Locating the pressure at which Cs2LiLaCl6 (Fm-3m) attains a given electronic permittivity

To establish the pressure that gives Cs2LiLaCl6 (Fm-3m) an electronic permittivity of 3.13 (tolerance 0.01), a series of PBE calculations was performed with Quantum ESPRESSO. Runs are available at 0, 1, 2, 3 and 4 GPa and at no other settings.

The first run was performed at 1 GPa and gave 2.93. The result lies below the target. To establish the trend, a second point was calculated at 3 GPa, giving 3.07. A straight line through the last two points reaches the target at about 3.9 GPa. The nearest available setting is 4 GPa, which gave 3.13. With this value inside the tolerance, the search was concluded.

The following table gathers every run mentioned in this section, arranged in the order in which each was made.

```
pressure (GPa),electronic relative permittivity
1,2.93
3,3.07
4,3.13
```